Share of Se replaced by S required for a target longitudinal speed of sound in Sn3PbSe4 (Pm-3m)

Target: a longitudinal speed of sound of 4.10 km/s for Sn3PbSe4 (Pm-3m), within 0.02 km/s. Parameter: share of Se replaced by S. Method: r2SCAN in the unnamed code. Calculations are available only at the following settings: 0, 25, 50, 75 and 100 %.

A first calculation at 100 % yields 4.22 km/s. Run 1 was made at an extreme setting. Its result exceeds the target, which leaves the settings on one side as the only candidates. 75 % follows and yields 4.09 km/s. This meets the target of 4.10 km/s within the tolerance, and the search stops here.